### Target effective electron mass among crystals that contain arsenic

The aim is to find, among 8 crystals that contain arsenic, one with an effective electron mass of 0.10 mₑ (tolerance 0.01 mₑ). Candidates are calculated one by one using SG4 in VASP.

Values of band gap from earlier calculations are listed for every candidate below.

```
candidate	band gap (eV)
Al2AsN (Cm)	1.2
MgGeAs2 (I-42d)	0.7
AlAs (wurtzite)	1.6
Al4GaSb2As3 (I-4m2)	0.6
Al4GaAs3N2 (I-4m2)	1.0
Al2SbAs (R3m)	0.4
Al6AsN5 (P31m)	2.7
Al6As5N (P31m)	0.7
```

Earlier results for crystals that contain arsenic show that those with a larger band gap mostly have a larger effective electron mass, and this guided the choice of candidates.

1. The search begins with AlAs, whose effective electron mass comes out at 0.29 mₑ.
2. With the result too high, the next choice is Al2SbAs, which has a smaller band gap (0.4 eV). The calculation gives 0.10 mₑ.

The search ends with this crystal, whose result is within the tolerance.